# Locating a crystal with a specified longitudinal speed of sound among crystals that contain indium

Calculations with PBE in VASP were made, one candidate at a time, to find which of 17 crystals that contain indium reached a longitudinal speed of sound of 5.729 km/s, within 0.200 km/s. The following table lists the known mean atomic mass of each candidate.

```
candidate     structure  mean atomic mass (u)
AlGaInSb3          P3m1                  96.1
AlGaIn2N4            Pm                  47.8
LaIn2Sn          P4/mmm                 121.8
AlInBi2            P3m1                 139.9
AlIn2As2P         I-4m2                  72.9
InS           rock salt                  73.4
YAlIn2           P4/mmm                  86.4
AlInSbAs             Pm                  84.6
In3AsP2            Imm2                  80.2
InAlN2             P3m1                  42.5
Sc2Al3In3N8        Cmm2                  39.2
In2O3              R-3c                  55.5
La3InSi           Pm-3m                 111.9
InBAsN             P3m1                  53.6
Sc3InB            Pm-3m                  52.1
LuIn3        Cu3Au type                 129.9
InBN2             P-4m2                  38.4
```

Earlier results for crystals that contain indium showed that those with a higher mean atomic mass mostly had a lower longitudinal speed of sound, and this guided the choice of candidates.

1. The calculation for Sc3InB, the first candidate, gave 6.006 km/s.
2. To bring the value down, the search moved to a higher mean atomic mass: In2O3, with 55.5 u, gave 5.753 km/s.

It was thus the crystal the search had aimed at, and no further candidates were examined.